**Finding the strain along [110] under uniaxial stress that gives MgS (rock salt) the wanted transverse speed of sound**

Task: find the strain along [110] under uniaxial stress at which the transverse speed of sound of MgS (rock salt) reaches 4.479 km/s, within 0.007 km/s. We answer this with PBEsol calculations in Quantum ESPRESSO. The available settings are -3, -1.5, 0, +1.5 and +3 %. No other values can be used.

Run 1 is at 0 %. We get 4.518 km/s.

The value is too high. We do not yet know the direction. A second run at +1.5 % gives 4.481 km/s. This is close enough to 4.479 km/s. We stop after two runs.